This search goes through 16 crystals of four elements to find one whose density is 6.09 g/cm³, within 0.30 g/cm³. Candidates are run one at a time with optB88-vdW in SIESTA.

For every candidate, the mean atomic mass is known beforehand and given below.

| candidate | mean atomic mass (u) |
|---|---|
| Zr3Cu3AuPb2 (P-62m) | 119.52 |
| YTaIBr7 (P1) | 95.61 |
| LuScBr2O2 (P4mm) | 68.62 |
| ZnIn2Ag2S5 (P3m1) | 67.11 |
| Cu2HgSnSe4 (I-42m) | 95.28 |
| Mg5TeSe2S2 (I-4m2) | 47.12 |
| Si4GeSnC2 (Pm) | 40.96 |
| Ni2SBr2O (Pmm2) | 54.21 |
| GeBiSbTe4 (Cm) | 130.54 |
| MgZn2CdO4 (Pm) | 41.43 |
| AlNiIrRu (R3m) | 94.74 |
| Ti2IBr2Cl3 (Pm) | 61.10 |
| Ga2In2As3P (R3m) | 78.10 |
| Ga2In2Se3S (P3m1) | 79.76 |
| LaAlAu3Si (P2/m) | 130.81 |
| BaTi2PbO6 (R3m) | 53.63 |

Among crystals of four elements, a higher mean atomic mass has mostly gone with a higher density in earlier results, and the search uses this to choose the next candidate. The first candidate is Ti2IBr2Cl3, and its density comes out as 3.70 g/cm³. The target lies above this result, so the search continues with AlNiIrRu, which has a higher mean atomic mass of 94.74 u. It yields 11.48 g/cm³. A straight line through the last two results puts the target at a mean atomic mass of about 71.43 u. Of the candidates left, LuScBr2O2 comes nearest (68.62 u), and it gives 5.98 g/cm³. This is the crystal the search was looking for.